Take 14 films that contain oxygen. We look for a band gap of 5.007 eV, with a tolerance of 0.200 eV. We calculate one crystal after another with PBEsol in Quantum ESPRESSO 7.5.

Here is the mean nearest-neighbour distance of each candidate. We know these from earlier calculations.

| candidate | crystal structure | film | mean nearest-neighbour distance (Å) |
|---|---|---|---|
| Na2Li8O5(111) | – | 13 Å, Na at the surface | 2.00 |
| MgFe2O3(001) | I4/mmm | 19.3 Å | 2.08 |
| Ca2CuO3(001) | Immm | 6.0 Å | 2.07 |
| MgTiBi2O6(11-20) | R-3 | 8.5 Å | 2.00 |
| Al2O3(0001) | R-3c | 6.5 Å | 1.78 |
| NbGaO4(100) | C2/m | 17.9 Å | 1.89 |
| IrO2(100) | rutile | 4.5 Å | 1.94 |
| Ba2LiOsO6(110) | Fm-3m | 11.4 Å | 2.06 |
| Mn2CoO3(001) | Immm | 17.8 Å | 2.09 |
| HfO2(001) | P2_1/c | 7.8 Å | 1.99 |
| AlAgO2(11-20) | P6_3/mmc | 5.8 Å | 1.87 |
| Ba2MgSO6(110) | Fm-3m | 8.2 Å | 1.94 |
| Al3Cu2AgO6(100) | C2/m | 12.9 Å | 1.84 |
| Ti2CO(11-20) | R-3m | 7.5 Å | 2.04 |

Earlier results give us a hint for films that contain oxygen. Those with a larger mean nearest-neighbour distance mostly have a smaller band gap. We let this guide the choice.

We calculate MgFe2O3(001) first and get 0.000 eV. The result is too low, so the next mean nearest-neighbour distance should be smaller. Al2O3(0001) has 1.78 Å. It gives 5.110 eV. That result falls inside the tolerance. The search ends here with this crystal, after two runs.